At which biaxial strain in the (0001) plane does the mean nearest-neighbour distance of ZrTa4C5 (R-3m) reach 2.202 Å, within 0.003 Å? Calculations with PET-OMAD-S in UPET answer this. The available settings are limited to -3, -1.5, 0, +1.5 and +3 %.

The run at 0 % comes first and gives 2.228 Å. So far the value was too high. The next setting, -1.5 %, lies on the side indicated by the fact that stretching a crystal usually moves its atoms apart. Its result was 2.215 Å. A straight line through the last two runs reaches the target at about -3.0 %. The nearest available setting, -3 %, gives 2.202 Å. This lies within the tolerance of the target, so the search ends.